### Minimum direct gap across crystals with the zinc-blende structure and choice of a crystal with the wanted value

Calculations with rev-vdW-DF2 (VASP) were run on one candidate after the other to find which of 12 crystals with the zinc-blende structure has a minimum direct gap of 4.590 eV, with a tolerance of 0.200 eV.

Listed below is the volume per atom for each candidate, as known from earlier calculations.

```
candidate  volume per atom (Å³)
InP                        26.0
AlSb                       29.9
BeSe                       17.2
ZnO                        12.1
ZnTe                       28.9
GaAs                       23.3
GaN                        11.6
AlAs                       23.3
CdSe                       29.1
BAs                        13.9
AlP                        20.7
SiC                        10.4
```

Among crystals with the zinc-blende structure, a larger volume per atom has mostly gone with a smaller minimum direct gap in earlier results, and the choice of candidates follows this trend. The first candidate is InP, with a calculated minimum direct gap of 0.402 eV. Below target. Next is SiC, chosen for its smaller volume per atom (10.4 Å³), with the result 4.567 eV. This crystal is therefore the one sought, and the search ends here.